The aim is to find, among 10 crystals of three elements, a crystal with a band gap of 4.0 eV, accepted within 0.1 eV. Each candidate is calculated separately with LDA, using GPAW. The mean atomic mass of each candidate is already known and is listed below.

```
candidate         structure  mean atomic mass (u)
LiWO3      cubic perovskite                    48
In2Si3O9           P6_3/mcm                    33
HfPbO3                  R3m                    87
AlBP2                   R3m                    25
NiBiSe                P2_13                   116
ZrHfS6                   Pm                    58
TiSiO4                P-6m2                    23
Ru4Si3Ge                 R3                    70
YGaO3                I4/mcm                    41
ReSeS                P6_3mc                    99
```

For crystals of three elements, earlier results indicate that the band gap is mostly smaller where the mean atomic mass is higher. The search uses this to decide which candidate to try.

The first calculation is for In2Si3O9. Its band gap comes out as 2.3 eV. The last result falls short of the target, so TiSiO4 is calculated next, with a lower mean atomic mass of 23 u. It gives 4.0 eV. The search is complete after two runs, because this crystal matches the target within the tolerance.